Finding the pressure that gives Al3InN4 (P3m1) the desired mean nearest-neighbour distance

Calculations with PET-OMat-S in UPET 0.3.1 were used to determine at which pressure the mean nearest-neighbour distance of Al3InN4 (P3m1) comes to 1.910 Å, within 0.001 Å. Runs are available at 0, 2, 4, 6 and 8 GPa and at no other settings, which means the setting in question can only be one of these.

A first calculation at 0 GPa yields 1.925 Å. It is known that pressure usually brings the atoms closer together. With the current value too high, this pointed the search toward 2 GPa, and the run there gave 1.918 Å. A straight line through the last two runs reaches the target at about 4.3 GPa, so the nearest available setting, 4 GPa, is taken next and gives 1.912 Å. Continuing in the same direction, the next run at 6 GPa gives 1.906 Å. The search ended without a setting inside the tolerance. Between the neighbouring settings 4 GPa and 6 GPa, the results bracket 1.910 Å, yet both miss it by too much. The closest is 4 GPa with 1.912 Å, while linear interpolation places the target near 4.7 GPa.